To find a crystal among 12 crystals of three elements with a formation energy of −2.8214 eV/atom (within 0.1000 eV/atom), candidates were calculated one after another at the MACE-MPA-0 level using MACE. The mean nearest-neighbour distance of each candidate is known from earlier calculations and is listed in the following table.

```
candidate  structure  mean nearest-neighbour distance (Å)
CoNi3Si4          R3                               2.3409
ZrHfN2          Pmmn                               2.2660
Mn2Au3Ir3      P-4m2                               2.7481
Zn2SnO3        I-4m2                               2.0680
Y2TeO2        I4/mmm                               2.4858
NbAlO4          P2_1                               1.9266
AlIn2Sb3          Pm                               2.7563
MgCd2N2       I4/mmm                               2.1473
CdAg2Sn         P3m1                               2.9542
Ti3NbO8       P6_3mc                               1.9563
Sr2AlO4       I4/mmm                               2.1213
GaNi2As       Pmc2_1                               2.3672
```

Since earlier results for crystals of three elements show that a larger mean nearest-neighbour distance mostly goes with a higher formation energy, the candidates are chosen with this in mind.

The search starts with Zn2SnO3, which yields a formation energy of −1.3331 eV/atom. With the result above the target, we turned to NbAlO4, whose mean nearest-neighbour distance of 1.9266 Å is smaller, and found −2.8100 eV/atom. Since this lies within the tolerance, this crystal is the one that was looked for, and two runs were needed in all.